The question is at which pressure the volume per atom of Si2Ge (Imm2) reaches 20.129 Å³, within 0.020 Å³. I answered it with LDA calculations in CP2K. You can't pick an arbitrary value here. Runs are possible only at 0, 0.5, 1 and 2 GPa.

Starting at 0 GPa, the run gives 20.236 Å³. The value so far is too high. Since pressure lowers the volume per atom, the next setting to try is 1 GPa, and that gives 20.016 Å³.

A linear estimate from the last two runs says about 0.49 GPa. So the next run is at 0.5 GPa, the nearest available, giving 20.124 Å³. That is within the tolerance, so the search stops here.